**Search over pressure for a set density of CdF2 (fluorite)**

The question is which pressure brings the density of CdF2 (fluorite) to 6.892 g/cm³, within 0.030 g/cm³. Calculations with PET-OMAD-S in UPET answer it. The available settings are 0, 2.5, 5 and 10 GPa. No others can be run.

The first run, at 2.5 GPa, gives 6.525 g/cm³. The value so far is too low. It is known that pressure raises the density. This points to 10 GPa. The run there gave 6.886 g/cm³. This is close enough to 6.892 g/cm³. The search is complete.